Sheets that contain tungsten: which one has the wanted ionisation energy

We look for an ionisation energy of 5.029 eV, within 0.100 eV, among 10 sheets that contain tungsten. One crystal is calculated at a time. The method is rVV10, and the program is the unnamed code. The following values of the band gap were calculated earlier. There is one per candidate.

\begin{tabular}{lrr}
\hline
candidate & form & band gap (eV) \\
\hline
WTe2 & single layer & 1.02 \\
W2MoS6 & single layer & 1.69 \\
WMoTe4 & single layer & 1.02 \\
WMoSe4 & single layer & 1.42 \\
WMoTe2S2 & single layer & 1.06 \\
ZnWO4 & 3 layers & 3.12 \\
HfW2O8 & single layer & 3.77 \\
WMoTe3S & 2 layers & 0.97 \\
WSe2 & 5 layers & 1.01 \\
Ag2WSe4 & 2 layers & 1.01 \\
\hline
\end{tabular}

Earlier results for sheets that contain tungsten show a trend. Those with a larger band gap mostly have a higher ionisation energy. This trend guides the choice of candidates. Candidate one is ZnWO4. Its calculated ionisation energy is 7.672 eV. The value is too high. The next crystal, WMoTe2S2, has a smaller band gap of 1.06 eV. The result is 5.171 eV. The result is above the target. The next candidate should have a smaller band gap. That is WSe2, at 1.01 eV, which gives 4.996 eV. The target is met by WSe2, with 4.996 eV, after three runs.